### A search of crystals of space group P-1 for a given density

Target: a density of 0.90 g/cm³, within 0.20 g/cm³, among 10 crystals of space group P-1. Method: PBE+D3(BJ) in VASP 6.6.1, one candidate per run.

The table gives the known mean atomic mass of all candidates.

| candidate | mean atomic mass (u) |
|---|---|
| BN | 12 |
| Na2F | 22 |
| Zn | 65 |
| Sn4Se3 | 102 |
| Al | 27 |
| NaCl | 29 |
| MoTe2 | 117 |
| Hf2Pd2Se2Br2O3 | 85 |
| BH8C2N | 5 |
| SnSe | 99 |

Earlier results for crystals of space group P-1 show that those with a higher mean atomic mass mostly have a higher density. This guides the choice of the next candidate.

The first run is for Hf2Pd2Se2Br2O3 and gives 6.56 g/cm³. The result lies above the target, which points to a lower mean atomic mass. The next candidate is BH8C2N, with 5 u, and it gives 0.99 g/cm³. This value satisfies the tolerance, and the search among the crystals stops with this one.